The question is which biaxial strain in the (001) plane brings the volume per atom of CaMgHfGe2 (Cmmm) to 20.506 Å³, within 0.050 Å³. Each run uses PBEsol in GPAW. Only the settings -2, -1, 0, +1 and +2 % are available for runs.

The first run, at 0 %, gives 20.301 Å³.
The value so far is too low. Since stretching a crystal usually gives it more volume, the next run uses +2 %, which gives 20.734 Å³.
The last two runs, joined by a straight line, point to about +0.9 %. +1 % is the closest available and gives 20.532 Å³.
This is within tolerance. Result: 20.532 Å³ at +1 %, after three runs.